At which strain along [100] under uniaxial stress does the minimum direct gap of BaZr3Pb2O9 (Amm2) come to 3.24 eV, within 0.01 eV? We determine this with PBEsol in ABINIT. The available settings are 0, +1, +2 and +3 %, and no others.

A first calculation at 0 % gives 3.36 eV. A first result above the target at the outermost setting leaves only one direction open. The search therefore turns to +1 % and finds 3.32 eV. A straight line through the two latest results crosses the target near +3.0 %. We therefore calculate at +3 %, the nearest setting, and get 3.24 eV. With this value inside the tolerance, no further run is needed.